Using VASP 6.6.1 with HSE06+D3(BJ), we calculate the minimum direct gap of 10 crystals of three elements, one at a time, looking for a value of 1.362 eV within 0.100 eV. Each crystal structure was first relaxed with PBEsol, and the calculations were then performed on the relaxed structures.

We already know the mean atomic mass of all the candidates. The values are listed below.

```
candidate  structure  mean atomic mass (u)
GaInSb2        P-4m2                   107
GaInO3           R-3                    47
SnPbC2         P-4m2                    87
RbLiS         P4/nmm                    41
Mg4TeSe3          Cm                    58
K3BiO3         P2_13                    53
Al2AsP          P3m1                    40
ZnBeS2         P-4m2                    35
RbAgBr2        P-3m1                    88
CuBiO2          Pnma                    76
```

Earlier results for crystals of three elements show that those with a higher mean atomic mass mostly have a smaller minimum direct gap, and we use this to guide the choice.

1. The first candidate is K3BiO3, whose minimum direct gap comes out at 4.518 eV.
2. To bring the value down, we pick a crystal with a higher mean atomic mass: GaInSb2, at 107 u. This gives 0.456 eV.
3. A straight line through the last two results puts the target at a mean atomic mass of about 95 u. Of the remaining candidates, RbAgBr2 comes nearest (88 u), and it gives 3.680 eV.

After three runs, the search stops without a match. Judging by the results so far and the rule that guided the search, the crystal we want should have a mean atomic mass between 88 u and 107 u, but none of the untried candidates falls in that range. The closest result was that of GaInSb2, at 0.456 eV.